## How to pick, from films with (10-10) faces, a crystal with a given ionisation energy

Suppose we need a crystal with an ionisation energy of 6.34 eV, within 0.08 eV, and we have 11 films with (10-10) faces to choose from. The ionisation energy is calculated with HSE06 in VASP 6.6.1, one candidate at a time. The structures used here were not relaxed with the same method but had been relaxed beforehand with PBE.

Before we start, it helps to look at what earlier calculations tell us. The following table gives the band gap for each candidate.

\begin{tabular}{lrrr}
\hline
candidate & crystal structure & film & band gap (eV) \\
\hline
Mg2TeSe(10-10) & – & 7 Å, Se at the surface & 2.32 \\
InN(10-10) & wurtzite & 15.5 Å & 0.78 \\
PbS(10-10) & P6\_3mc & 3.6 Å & 1.43 \\
InAs(10-10) & wurtzite & 15.1 Å & 0.92 \\
CdPbTe2(10-10) & R-3m & 7.8 Å & 1.40 \\
MgO(10-10) & P6\_3/mmc & 12.2 Å & 4.49 \\
CuI(10-10) & wurtzite & 14.9 Å & 2.78 \\
Si5SnC6(10-10) & P31m & 14.3 Å & 2.60 \\
Si(10-10) & R-3 & 3.4 Å, H-capped & 3.57 \\
LiI(10-10) & wurtzite & 7.9 Å & 5.44 \\
Rb2SnF6(10-10) & P-3m1 & 10.7 Å & 7.57 \\
\hline
\end{tabular}

Earlier results for films with (10-10) faces show that those with a larger band gap mostly have a higher ionisation energy as well, and we can use this to guide our choice.

Our first choice is LiI(10-10). Its ionisation energy turns out to be 7.33 eV.

Since the result is too high, the next candidate should have a smaller band gap. Si(10-10), at 3.57 eV, gives 5.96 eV.

From a linear estimate based on the last two results, the target lies at a band gap of about 4.09 eV. Among those left, MgO(10-10) is nearest (4.49 eV) and gives 6.38 eV.

So this is the crystal we were looking for, with a result close enough to 6.34 eV. The search took three runs.